## Finding the strain along [001] under uniaxial stress at which GeO2 (rutile) reaches a target mean nearest-neighbour distance

To find the strain along [001] under uniaxial stress that gives GeO2 (rutile) a mean nearest-neighbour distance of 1.864 Å (within 0.002 Å), I ran a series of PBEsol calculations in VASP. Runs can be set up at -3.6, -2.4, -1.2 and 0 %, but not at any setting other than these.

The first run, at 0 %, gives 1.885 Å. The value so far is too high. Since stretching a crystal usually moves its atoms apart, the next setting to try is -1.2 %, which gives 1.875 Å. Fitting a straight line to the last two runs gives roughly -2.5 %. Taking the nearest available setting, -2.4 %, the result is 1.865 Å. So -2.4 % does the job, giving 1.865 Å. That took three runs altogether.